### Selecting one of the crystals that contain magnesium by its minimum direct gap

Which of 15 crystals that contain magnesium has a minimum direct gap of 10.0 eV, within 0.3 eV? The minimum direct gap is calculated for one candidate at a time with r2SCAN0 in VASP. Before these calculations, the structures were relaxed with a different method, PBEsol.

The mean atomic mass of each candidate is already known and is listed below:

| candidate | mean atomic mass (u) |
|---|---|
| MgAlInO4 (R3m) | 33 |
| BaMgF4 (R-3m) | 40 |
| MgTe (wurtzite) | 76 |
| SrMg2Bi2 (P-3m1) | 111 |
| KMgP (P4/nmm) | 31 |
| MgTiO3 (R-3) | 24 |
| Mg2AsI (P3m1) | 63 |
| MgCrO4 (Cmcm) | 23 |
| MgWO4 (Cmcm) | 45 |
| Mg2SiSnO6 (R3) | 29 |
| RbMg4ScAs4 (P2/m) | 53 |
| Mg2TeS (P3m1) | 52 |
| MgF2 (P3_121) | 21 |
| SrMg2As2 (P-3m1) | 57 |
| MgSnO2 (P2_1/m) | 44 |

Earlier results for crystals that contain magnesium show that those with a higher mean atomic mass mostly have a smaller minimum direct gap. This guides the choice of the next candidate.

Starting with Mg2AsI, the minimum direct gap comes out at 3.5 eV. Too low, so MgF2 is tried next, with a lower mean atomic mass of 21 u. Its result is 9.9 eV. Since the value is within the tolerance, this crystal is the answer, and no further crystals need to be checked.